# Screening films that contain arsenic for a given electron affinity

This section looks for a crystal among 8 films that contain arsenic whose electron affinity is 2.8 eV, give or take 0.1 eV. Candidates are calculated one by one with PBEsol+D3(BJ) in VASP. All calculations start from structures that had already been relaxed with r2SCAN.

The table below summarizes what earlier calculations give for the band gap of each candidate.

| candidate | crystal structure | film | band gap (eV) |
|---|---|---|---|
| AlGa4As5(010) | Cm | 8.1 Å | 1.0 |
| Ga2InSbAs2(100) | Imm2 | 4.2 Å | 1.2 |
| CaBe2As2(11-20) | P-3m1 | 7.7 Å | 1.3 |
| AlGa2Sb2As(100) | Imm2 | 4.3 Å | 0.8 |
| Al4GaAs5(010) | Cm | 8.0 Å | 1.1 |
| BeSnAs2(110) | I-42d | 15.8 Å | 0.3 |
| CdSnAs2(110) | I-42d | 8.6 Å | 0.7 |
| Al2GaAs3(11-20) | P3m1 | 6.0 Å | 0.3 |

Looking at earlier results for films that contain arsenic, a larger band gap usually comes with a smaller electron affinity. The search makes use of this. First up is Al2GaAs3(11-20), which gives 5.0 eV. The last result is too high, which points to a crystal with a larger band gap. For Ga2InSbAs2(100), with 1.2 eV, we get 3.8 eV. Since the result is above the target, the next candidate should have a larger band gap. We pick CaBe2As2(11-20) (1.3 eV), which gives 2.8 eV. It therefore matches the target of 2.8 eV, and the search is complete.